What strain along [001] under uniaxial stress gives YbNi2Ge2 (I4/mmm) a density of 9.17 g/cm³, within 0.01 g/cm³? r2SCAN+rVV10 calculations in VASP provide the answer. The choice is limited to -1.5, 0, +1.5 and +3 %, since runs are possible only there.

The first run, at 0 %, gives 9.24 g/cm³.

So far the result is too high, and stretching a crystal usually lowers its density. The search therefore continues with +3 %, giving 9.17 g/cm³. The search therefore ends, since the result is within the tolerance.